## Finding the strain along [010] under uniaxial stress at which TaNbCN (Cm) reaches a target volume per atom

The task is to find the strain along [010] under uniaxial stress at which TaNbCN (Cm) has a volume per atom of 10.91 Å³, to within 0.01 Å³. Calculations with MACE-MPA-0, performed in MACE 0.3.16, provide the answer. Each run must use one of the following settings: -3.6, -2.4, -1.2 and 0 %.

We begin at 0 % and obtain 11.01 Å³. The value obtained so far is too high. Since stretching a crystal usually gives it more volume, the next run uses -1.2 %, which gives 10.96 Å³. A straight line through the last two runs reaches the target at about -2.4 %. The nearest available setting is -2.4 %, which gives 10.92 Å³. The result falls within the tolerance, and the search stops after three runs.